## Searching among crystals that contain sulfur for a prescribed band gap

Which of 9 crystals that contain sulfur has a band gap of 1.394 eV, within 0.100 eV? Calculations with r2SCAN in the unnamed code answer this, one candidate at a time. For each of the candidates, the formation energy has been determined in previous calculations. The values are as follows.

| candidate | structure | formation energy (eV/atom) |
|---|---|---|
| GaCd2AgS4 | I-42m | −0.740 |
| SnPbSeS | P4/mmm | −0.522 |
| SnS2 | I-42d | −0.437 |
| Mg5TeSe3S | Imm2 | −1.405 |
| MgCd3Se2S2 | Cmm2 | −0.979 |
| MgAu2SiSe3S | Cm | −0.493 |
| Cu2HgSnS4 | Pmn2_1 | −0.402 |
| ZnCd5Se3S3 | P3m1 | −0.799 |
| BaS | NiAs type | −2.345 |

Earlier results for crystals that contain sulfur show that those with a higher formation energy mostly have a smaller band gap. This guides the choice among the candidates.

1. Taking Cu2HgSnS4 as the first candidate, we obtain a band gap of 0.000 eV.
2. Since the result falls short of the target, we turn to a lower formation energy and take Mg5TeSe3S, with −1.405 eV/atom, which gives 2.409 eV.
3. A straight line through the last two results puts the target at a formation energy of about −0.982 eV/atom. Of the candidates left, MgCd3Se2S2 comes nearest, with −0.979 eV/atom, and it gives 1.741 eV.
4. Joining the last two results by a straight line suggests a formation energy of about −0.758 eV/atom for the target. Among the crystals not yet calculated, GaCd2AgS4, with −0.740 eV/atom, lies nearest, and its result is 1.452 eV.

This meets the target 1.394 eV within the tolerance, and the search among the crystals concludes after four runs.